## SrGe2PbO6 (P4/mmm): strain along [001] under uniaxial stress required for a given volume per atom

Task: find the strain along [001] under uniaxial stress at which the volume per atom of SrGe2PbO6 (P4/mmm) reaches 11.31 Å³, within 0.01 Å³. Calculations use r2SCAN in VASP. The search is confined to 0, +0.75, +1.5 and +2.25 %, since runs are possible at these settings only.

Run 1 at 0 %: 11.20 Å³. Status: the value is too low. It is known that stretching a crystal usually gives it more volume. Setting +1.5 % lies on the side this indicates, and its result is 11.27 Å³. The last two runs, joined by a straight line, point to roughly +2.36 %. Run at +2.25 %: 11.31 Å³. The search ends here, since the result is close enough to the target. Total: three runs.